Which pressure puts the lattice parameter b of Ga2TeS (Fmmm) at 10.68 Å, within 0.03 Å? Calculations with r2SCAN in GPAW 26.7.0 settle it. Runs are only available at 0, 1.5, 3 and 4.5 GPa.

At 0 GPa the result is 11.06 Å. So far the result is too high. Because pressure usually shortens the lattice parameters, the setting moves to 1.5 GPa, which gives 10.86 Å.

A straight line through the last two runs reaches the target at about 2.8 GPa. The nearest available setting is 3 GPa, which gives 10.66 Å. That is within the tolerance, so the search stops here.